The goal is a mean nearest-neighbour distance of 2.627 Å, within 0.003 Å, for Zn2CdTe2Se (Cm), and the setting we vary is the biaxial strain in the (010) plane. All runs use PET-OMat-S in UPET 0.3.1. The calculations can only be carried out at -2.4, -1.2, 0, +1.2 and +2.4 %, so the answer has to come from among these settings.

The search begins at 0 %, where the value is 2.595 Å. Our current value is too low. Physics points the way here: stretching a crystal usually moves its atoms apart. Following that, we moved to +2.4 % and obtained 2.627 Å. With that, the result sits within the tolerance of the target, and the search closes after two runs.